To find the biaxial strain in its plane that gives WMoTe4 (single layer) a mean nearest-neighbour distance of 2.695 Å within 0.001 Å, I ran a series of LDA calculations with the unnamed plane-wave code. Only a fixed set of settings could be run, namely -1.6, -0.8, 0, +0.8 and +1.6 %.

A first run at −1.6 % resulted in 2.682 Å. The last result was too low, and because stretching a crystal usually moves its atoms apart, the following run used 0 %. It returned 2.690 Å. The last two runs, joined by a straight line, point to about +1.00 %. I therefore calculated at +0.8 % and obtained 2.695 Å. This falls within the tolerance, and the search was complete.

The runs described above are listed below in the order in which I carried them out.

| strain (%) | mean nearest-neighbour distance (Å) |
|---|---|
| −1.6 | 2.682 |
| 0 | 2.690 |
| 0.8 | 2.695 |